Among 11 crystals of space group Fm-3m, one with a density of 9.1 g/cm³, within 0.3 g/cm³, is to be found. Candidates are calculated one by one with MACE-MPA-0 in MACE.

The following table gives the known mean atomic mass of each candidate.

| candidate | mean atomic mass (u) |
|---|---|
| Ca2RuBiO6 | 48.6 |
| TaSnPb2O6 | 81.0 |
| K2MnAuF6 | 44.4 |
| ZrHfPb2O6 | 78.0 |
| Mg7V | 27.6 |
| Mn8CN | 46.6 |
| Mg7Nb | 32.9 |
| Mg7Ta | 43.9 |
| Ba2TaFeO6 | 60.7 |
| K2YAgBr6 | 75.4 |
| ScPb2BiO6 | 76.4 |

Among crystals of space group Fm-3m, a higher mean atomic mass mostly goes with a higher density, according to earlier results. This helps us choose the next candidate.

1. A calculation for Mg7V comes first and yields 2.1 g/cm³.
2. We are below the target, so we move to ZrHfPb2O6, with a higher mean atomic mass of 78.0 u. Its result is 8.9 g/cm³.

This is the crystal we were looking for, so the search ends after two runs.